This brief records a search among 8 crystals of space group P-6m2 for a basal-plane lattice thermal conductivity at 300 K of 17.4 W/(m K) (tolerance 0.5 W/(m K)). Each candidate is calculated in turn with UPET at the PET-OMat-S level.

For all candidates, the mean atomic mass is available in advance, as follows.

| candidate | mean atomic mass (u) |
|---|---|
| BaLiAs | 73.06 |
| ScGaIn2O6 | 44.03 |
| AlGaIn2O6 | 42.23 |
| LaScO3 | 46.37 |
| LaLuO3 | 72.38 |
| MgZnO2 | 30.42 |
| GeSn | 95.67 |
| SiGe | 50.36 |

In earlier results for crystals of space group P-6m2, the mean atomic mass and the basal-plane lattice thermal conductivity at 300 K mostly move in opposite directions, so that a higher mean atomic mass tends to accompany a lower basal-plane lattice thermal conductivity at 300 K. This informs the choice of candidate. The search starts with BaLiAs, and the result is 2.2 W/(m K). The value lies below the target. Moving to a lower mean atomic mass, the next choice is LaScO3 (mean atomic mass: 46.37 u), with the result 7.3 W/(m K). The last value being too low, MgZnO2 follows, with a lower mean atomic mass of 30.42 u. It returns 19.3 W/(m K). The last value being too high, AlGaIn2O6 follows, with a higher mean atomic mass of 42.23 u. It returns 17.6 W/(m K). This crystal therefore meets the requirement, and the search concludes after four runs.